Which biaxial strain in the (0001) plane brings the basal-plane Drude plasma energy of Ru (hcp) to 8.830 eV? We accept results within 0.050 eV. Each run is done with VASP at the PBE level. Runs are only possible at -3, -2, -1 and 0 %.

We start at 0 %. The result is 8.315 eV.

Run one sat at the edge of the available settings. The value it gave was too low. So the search can only move one way from here. Next up is −2 %, which gives 8.746 eV.

We moved in the right direction but fell short. So we go on to −3 %. The result is 8.974 eV.

The search ends without a match. The target, 8.830 eV, falls between the results for the neighbouring settings −3 % and −2 %. Both miss it by more than the tolerance. −2 % comes closest, at 8.746 eV. Interpolating linearly gives about −2.4 %.